# Finding a crystal with a given maximum atomic spin moment among crystals that contain nickel

Goal: a maximum atomic spin moment of 3.4 μB (tolerance 0.1 μB) among 11 crystals that contain nickel. Method: r2SCAN in VASP 6.6.1, one candidate per run. Structural relaxation was done separately, with PBE, before these runs.

Earlier calculations provide the density of states near the Fermi level for all candidates. I list them here.

```
candidate	DOS within 0.2 eV of the Fermi level (states/eV per atom)
NiAgAuPd (Cm)	0.71
FeNiO3 (R-3)	0.30
NiMoSi (half-Heusler)	0.43
CoNi3Ag2Sn2 (Pm)	0.56
MnFeNi4Pd2 (P-4m2)	0.50
Fe3Ni3Pt2 (Pmmm)	0.51
FeNi2Rh (P3m1)	1.07
Ni2WSb (Heusler)	0.69
TiCoNiCu (P4mm)	0.35
Ni5Au3 (I4/mmm)	1.31
BaSrCoNiO5 (Pmmm)	0.64
```

Earlier results for crystals that contain nickel link the two properties: a higher density of states near the Fermi level mostly means a smaller maximum atomic spin moment. I pick the candidate accordingly.

I started with FeNi2Rh and obtained 3.0 μB. To bring the value up, I picked NiAgAuPd, with a lower density of states near the Fermi level (0.71 states/eV per atom), and got 0.9 μB. For NiAgAuPd the value moved the wrong way, so the density of states near the Fermi level is only a rough guide. The search continued. Since the value falls short of the target, I took FeNiO3, whose density of states near the Fermi level is lower at 0.30 states/eV per atom. The result was 3.4 μB. With this result inside the tolerance, I have found the crystal, after three runs.